**Screening crystals that contain gallium for a target formation energy**

The aim of this search is to find which of 14 crystals that contain gallium has a formation energy of −1.56 eV/atom, within 0.09 eV/atom. The formation energy is calculated for one candidate at a time with PBE+U in VASP.

The volume per atom of each candidate is known from earlier calculations and is listed below.

```
candidate              volume per atom (Å³)
Eu2Mn15Ga2C3 (R-3m)                    12.8
Cr3GaCu2O8 (R-3m)                      10.8
Sr2MnGa2O6 (Cmce)                      16.2
Zn4GaCoO7 (P6_3/mmc)                   11.7
GdGa8Fe4 (I4/mmm)                      14.9
EuYGaSi3 (Pnma)                        21.5
LiGaNiF6 (P-31c)                       10.8
Li3Mn2GaO6 (C2/m)                       9.5
Eu4Ga8In8Cu3 (P4/mmm)                  22.6
GaCdCoO4 (Pnma)                        10.2
Pr2GdGa12 (Immm)                       20.6
Gd2Ga3Ir (P6_3/mmc)                    19.4
EuGa2Ir2 (P4/nmm)                      19.3
Gd5Ga2P (Amm2)                         26.1
```

Among crystals that contain gallium, earlier results indicate that a larger volume per atom mostly goes with a higher formation energy. The selection of candidates is guided accordingly.

The search started from Li3Mn2GaO6, for which the calculated formation energy is −2.20 eV/atom. As the value is too low, the search moved to a larger volume per atom, taking Eu2Mn15Ga2C3 (12.8 Å³). The outcome was 0.02 eV/atom. Since the value exceeds the target, the next candidate was chosen with a smaller volume per atom. This is GaCdCoO4, at 10.2 Å³, and the result was −1.61 eV/atom. As this agrees with the target of −1.56 eV/atom, the crystal in question is the one sought, found after three runs.